Locating the biaxial strain in the (0001) plane that yields a desired mean nearest-neighbour distance for Ba2TlPCl2 (P-6m2)

This section locates the biaxial strain in the (0001) plane at which the calculated mean nearest-neighbour distance of Ba2TlPCl2 (P-6m2) equals 3.263 Å, within 0.004 Å. All runs use r2SCAN in GPAW. No setting other than 0, +1.5, +3 and +4.5 % can be sampled.

The search begins at 0 %, with a result of 3.220 Å. The value obtained so far is too low. It is known that stretching a crystal usually moves its atoms apart, so the search moves to +1.5 % and obtains 3.242 Å.

The last two results, joined by a straight line, meet the target at roughly +2.9 %. At +3 %, the nearest setting, the calculation yields 3.266 Å. No further adjustment is required, as this result meets the tolerance.